To find a volume per atom of 16 Å³ within 1 Å³ among 13 crystals that contain tantalum, the candidates are calculated one by one with r2SCAN in VASP.

The mean atomic mass of each candidate is already known and is listed below.

| candidate | structure | mean atomic mass (u) |
|---|---|---|
| Ta2N | rutile | 125.3 |
| TaSi2 | cubic Laves | 79.0 |
| TaN | P6/mmm | 97.5 |
| TaN | NiAs type | 97.5 |
| HfTaN2 | R-3m | 96.9 |
| Ta2C | CdI2 type | 124.6 |
| TaCN | P4/nmm | 69.0 |
| TaRu | P4/mmm | 141.0 |
| TaN | WC type | 97.5 |
| TaSb | P4/mmm | 151.4 |
| Ta2Ga | cubic Laves | 143.9 |
| TaSeS | P3m1 | 97.3 |
| Ta2N3 | Pnma | 80.8 |

The choice of candidates is guided by earlier results for crystals that contain tantalum, in which a higher mean atomic mass mostly coincides with a larger volume per atom. The search starts with Ta2Ga, whose volume per atom comes out as 19 Å³. Because the result is too high, Ta2N is calculated next. Its mean atomic mass of 125.3 u is lower, and it yields 14 Å³. The result lies below the target. The search therefore moves to TaRu, whose mean atomic mass is higher at 141.0 u, and obtains 16 Å³. The crystal therefore meets the requirement, and no further candidate is examined.